Finding a crystal with the right minimum direct gap among crystals of two elements

Among 13 crystals of two elements, we are looking for one with a minimum direct gap of 1.26 eV, within 0.20 eV. We compute the minimum direct gap for one crystal after another, using HLE17 in VASP 6.6.1. The geometry of each crystal comes from an earlier relaxation with HSE06. Here is the mean atomic mass of each candidate, known before the search starts.

| candidate | structure | mean atomic mass (u) |
|---|---|---|
| GeS2 | I-42d | 46 |
| YN | rock salt | 51 |
| SiC | P3m1 | 20 |
| HfO2 | P4_2/nmc | 70 |
| In2O3 | R-3c | 56 |
| SiO2 | P3_221 | 20 |
| GeTe | R3m | 100 |
| NbO2 | I4_1/a | 42 |
| ZrO2 | P2_1/c | 41 |
| AlN | wurtzite | 20 |
| ZnTe | P6_422 | 96 |
| SiGe | zinc blende | 50 |
| GeO2 | I-42d | 35 |

Among crystals of two elements, earlier results show that a higher mean atomic mass mostly comes with a smaller minimum direct gap. This guides which candidate we try next.

1. First up is GeO2, with a minimum direct gap of 4.76 eV.
2. The result exceeds the target. The next choice, HfO2, has a higher mean atomic mass of 70 u and gives 4.98 eV.
3. HfO2 doesn't follow the rule of thumb, since its result lies further from the target. So there is more to it than the mean atomic mass. We need to bring the value down, so the next crystal should have a higher mean atomic mass. We pick GeTe (100 u) and get 1.16 eV.

This result is close enough to 1.26 eV, which makes it the crystal we were after.